For InSbTe3 (single layer), we want the biaxial strain in its plane that gives a mean nearest-neighbour distance of 2.9727 Å within 0.0030 Å. Calculations with MS2 in GPAW settle this. Only the settings 0, +0.8, +1.6 and +3.2 % are available for runs.

The search begins with a run at 0 %, which gives 2.9504 Å.
So far the result is too low, and stretching a crystal usually moves its atoms apart. That points to +0.8 % as the next setting. It gives 2.9577 Å.
A linear estimate from the last two runs puts the target near +2.44 %. We run at +3.2 %, the closest setting available, and get 2.9775 Å.
Since the target falls between the runs at +0.8 % and +3.2 %, the next run is at +1.6 %, in between. The result is 2.9642 Å.
The search stops without a setting that hits 2.9727 Å within the tolerance. The results for the neighbouring settings +1.6 % and +3.2 % bracket the target, and +3.2 % is the closer of the two, at 2.9775 Å. A linear estimate places the target at roughly +2.62 %.